Which of 12 crystals of space group R-3m has a formation energy of −1.32 eV/atom, within 0.08 eV/atom? The formation energy is calculated with TPSS in VASP, one candidate at a time.

Values of mean nearest-neighbour distance from prior calculations are available for all candidates:

| candidate | mean nearest-neighbour distance (Å) |
|---|---|
| Ge5Te3Se2 | 2.92 |
| CeZr | 3.24 |
| CuSbF4 | 2.25 |
| KYS2 | 2.88 |
| CuAsF4 | 2.11 |
| YSc2InN4 | 2.30 |
| NiAu | 2.67 |
| CeTi | 3.08 |
| YScN2 | 2.33 |
| LiBi | 3.04 |
| YAlN2 | 2.21 |
| ScAlN2 | 2.12 |

Earlier results for crystals of space group R-3m show that those with a larger mean nearest-neighbour distance mostly have a higher formation energy. This guides the choice of candidates.

The search begins with ScAlN2. Its formation energy is calculated as −1.60 eV/atom.

This is too low, so a crystal with a larger mean nearest-neighbour distance is taken next: CuSbF4, whose mean nearest-neighbour distance is 2.25 Å. It gives −1.65 eV/atom.

Against the rule of thumb, CuSbF4 lies further from the target. Other factors besides the mean nearest-neighbour distance evidently play a part, and the search goes on. Since the result is too low, YSc2InN4 is chosen next for its larger mean nearest-neighbour distance of 2.30 Å. The result is −1.37 eV/atom.

With the target at −1.32 eV/atom, this result is close enough, and the search concludes with this crystal.